## Adjustment of the Fermi velocity of W (bcc) by variation of the biaxial strain in the (110) plane

This page records a search for the biaxial strain in the (110) plane that gives W (bcc) a Fermi velocity of 7.98 ×10⁵ m/s, within 0.01 ×10⁵ m/s. All runs were made with PW91 in VASP. The runs are restricted to 0, +0.75, +1.5 and +2.25 %.

A first run at 0 % gives 8.15 ×10⁵ m/s. Too high a value was returned by the first run, made at an extreme setting. This left settings on a single side, of which +0.75 % was taken next. It gave 8.06 ×10⁵ m/s.

About +1.42 % is obtained as a linear estimate from the last two runs. +1.5 % is the nearest setting available, and 7.98 ×10⁵ m/s is found there. The result lies close enough to the target, and no further runs are needed. In total, three runs were made.